Setting the biaxial strain in the (001) plane for a target density in SiC (Imm2)

The task is to find the biaxial strain in the (001) plane at which SiC (Imm2) has a density of 3.160 g/cm³, within 0.010 g/cm³. Calculations with PBE, run in Quantum ESPRESSO, provide the answer. The available runs cover -4.5, -3, -1.5 and 0 % and nothing in between.

We start at -1.5 % and obtain 3.092 g/cm³.

It is known that stretching a crystal usually lowers its density. With the current value too low, the search moves to -4.5 % and obtains 3.227 g/cm³.

The last two results, joined by a straight line, suggest about -3.0 %. At -3 %, the nearest setting on offer, the value is 3.160 g/cm³.

This lies close enough to the target to end the search.